Among 15 crystals that contain silicon, we seek one whose effective electron mass is 0.213 mₑ, within 0.020 mₑ. Calculations with PBEsol in VASP 6.6.1 check the candidates one at a time. Earlier calculations give the band gap of each candidate. The table lists them.

```
candidate       structure  band gap (eV)
Mg3Al2Si3N8            Pm          2.630
ZnHgSiSe2S2            C2          1.007
SiO2                I-4m2          5.757
Mg3ZnSi2Ge2O12         P1          3.002
SiGeSn4N8              Pm          0.829
HfSi2GeO8              Pm          1.935
MgSiN2             Pna2_1          4.056
HfSi2N4               R3m          2.400
KLaSiCO6           Pmn2_1          3.739
ZnSiSbAs               Pc          0.530
SiSn3O8              P2/m          1.351
Zr5SiN8              R-3m          0.629
Zr2HfSiO8           P-4m2          1.755
ZrSiGe2O8            P3m1          3.226
SiGe3O8              Immm          2.258
```

A rule of thumb guides the next pick. In earlier results for crystals that contain silicon, those with a larger band gap mostly have a larger effective electron mass. ZnSiSbAs comes first. It gives 0.063 mₑ. To bring the value up, we need a larger band gap. Zr2HfSiO8 has 1.755 eV and gives 0.395 mₑ. A straight line through the last two results puts the target at a band gap of about 1.083 eV. Of the crystals left, ZnHgSiSe2S2 comes closest, at 1.007 eV. It gives 0.172 mₑ. Draw a straight line through the last two points. It reaches the target at a band gap of roughly 1.145 eV. SiSn3O8, at 1.351 eV, is the closest match left. It gives 0.220 mₑ. This is the crystal the search was looking for.